Among 16 crystals of space group Cm, the target is a band gap of 0.795 eV to within 0.050 eV. Calculations use LDA in GPAW 26.7.0 and treat one candidate at a time. Before the property calculations, each structure was relaxed with rev-vdW-DF2. Known values of mean atomic mass for all candidates:

```
candidate   mean atomic mass (u)
SnPbO2                     89.48
ReMoTe4                   132.09
B5SbN6                     21.65
MgGeSn2O4                  49.79
B3PN2                      15.24
Si3C5                      18.04
ZnGeSn2O4                  54.93
B3AsN2                     22.56
Te3SeC                     94.76
Re4Te7S                   139.17
CdPbTe2                   143.70
Sn3PbO4                    78.42
FeCuI4                    104.50
Ge6Sn2SeS7                 61.04
BiSbTe2S                  123.60
CuGeSn2O4                  54.70
```

Within crystals of space group Cm, earlier results link a higher mean atomic mass to a smaller band gap in most cases. Candidates are chosen with this in mind. We start with Si3C5: 0.266 eV. To bring the value up, B3PN2 is chosen for its lower mean atomic mass of 15.24 u. It yields 0.761 eV. With this result the crystal in question is found, after two runs.